Task: among 13 crystals that contain molybdenum, find one with a longitudinal speed of sound of 5.6 km/s (tolerance 0.1 km/s). Method: SevenNet-0, in SevenNet, one candidate per run.

The mean nearest-neighbour distance of each candidate is known from earlier calculations:

```
candidate   structure  mean nearest-neighbour distance (Å)
TiMoSi2Ge2       F222                                 2.57
MoO3           P4/nmm                                 1.83
Mo2AsP         Pmn2_1                                 2.49
ZrW2MoN4         P2/m                                 2.19
MoSiO4           Cmmm                                 1.84
MoN           WC type                                 2.19
HfTi2MoO8        C2/m                                 2.00
RuW2MoC4         Pmm2                                 2.17
VW2MoC4          Pmm2                                 2.17
Nb2Mn3Mo         R-3m                                 2.62
Nb3Mo2CN4        Amm2                                 2.23
NbMo2          I4/mmm                                 2.75
Al2WMo5         P-4m2                                 2.56
```

In earlier results for crystals that contain molybdenum, the longitudinal speed of sound is mostly lower where the mean nearest-neighbour distance is larger. This is used to select among the candidates.

Run 1, ZrW2MoN4: 6.5 km/s.

Since the last result is too high, the next candidate has a larger mean nearest-neighbour distance: Mo2AsP, at 2.49 Å, giving 5.5 km/s.

The result matches the target 5.6 km/s, so this is the crystal looked for. The search stops after two runs.